# A target maximum zone-centre phonon frequency without LO shift among crystals of space group P-3m1

Here we search 14 crystals of space group P-3m1 for one whose maximum zone-centre phonon frequency without LO shift comes to 912 cm⁻¹ within 20 cm⁻¹. Calculations with MACE-MPA-0+D3(BJ) in MACE 0.3.16 are run for one candidate at a time. We do not need to calculate the mean atomic mass, because it is already known for all candidates, and the table lists it.

```
candidate    mean atomic mass (u)
ZrSb2H2O6                      39
K3TaSb2O9                      46
Ba2CaTi3O9                     40
PtSnS4                         74
LaScO3                         46
HfZnAl2O6                      39
KNaSeO4                        29
Sc2GaInSe6                     75
YSc2N3                         37
Al2GaInO6                      33
LaIn2PO6                       50
Mg2Al2Te2S3                    50
Sc2CdSnO6                      42
LaYAl2O6                       38
```

A useful guide here comes from earlier results for crystals of space group P-3m1. In these, a higher mean atomic mass is mostly found together with a lower maximum zone-centre phonon frequency without LO shift, and we chose candidates accordingly. We begin the search with Al2GaInO6 and obtain a maximum zone-centre phonon frequency without LO shift of 725 cm⁻¹. This is too low, so we next take a crystal with a lower mean atomic mass: KNaSeO4, whose mean atomic mass is 29 u. It gives 900 cm⁻¹. So this is the crystal that was sought, and the search ends at this point.